To find the pressure at which H4CSN2 (Pmc2_1) has a band gap of 5.578 eV (within 0.020 eV), I did a series of r2SCAN0 runs with VASP. For the geometries, I used structures that had been relaxed with HSE06+D3 beforehand. I should mention that I'm limited to 0, 1, 2 and 4 GPa, and runs at any other setting aren't possible.

The first run, at 2 GPa, gave 5.323 eV. This falls short of the target. With only one point it is unclear in which direction to move, so the next run was at 1 GPa, which gave 5.450 eV. Going by a straight line through the two most recent runs, the target should lie near 0.0 GPa. I used the nearest available setting, 0 GPa, which gave 5.573 eV. That falls within the tolerance, so no further runs were needed.